We want the biaxial strain in the (0001) plane at which Zn5TeSeS3 (R3m) has a mean nearest-neighbour distance of 2.376 Å, to within 0.002 Å. To find it we run MACE-MPA-0 in MACE at several settings. Calculations can be done at -3.6, -2.4, -1.2 and 0 %, and at no other setting.

At 0 % the result is 2.398 Å. Our last value was too high, and since stretching a crystal usually moves its atoms apart, we know where to look next. The run at -1.2 % gives 2.389 Å. From the last two runs, a straight line predicts the target at roughly -2.9 %. The nearest setting on offer is -2.4 %. It yields 2.380 Å. Going further in the same direction, we run at -3.6 % and obtain 2.369 Å. The search ends without a match. The target of 2.376 Å lies between the results for -3.6 % and -2.4 %, which are neighbouring settings, but neither result is within the tolerance. The closer one is -2.4 %, with 2.380 Å. A straight line between the two results reaches the target at about -2.8 %.